## Adjusting biaxial strain in the (010) plane in Mg3Zn5Se7S (Pm) until the strain normal to the plane matches the target

Goal: a strain normal to the plane of −2.1 % for Mg3Zn5Se7S (Pm), within 0.2 %, by tuning the biaxial strain in the (010) plane. Calculations: PBE in VASP 6.6.1. Runs are possible at -3, -1.5, +1.5 and +3 % and at no other setting.

The first run, at −1.5 %, gives 1.2 %. Result is too high. From physics, a crystal that is stretched in a plane usually gets thinner across it. Next I ran +1.5 %, and it gave −1.1 %. A straight line through the last two runs reaches the target at about +2.8 %. The nearest setting available is +3 %, which gives −2.0 %. That matches −2.1 % within tolerance. Done.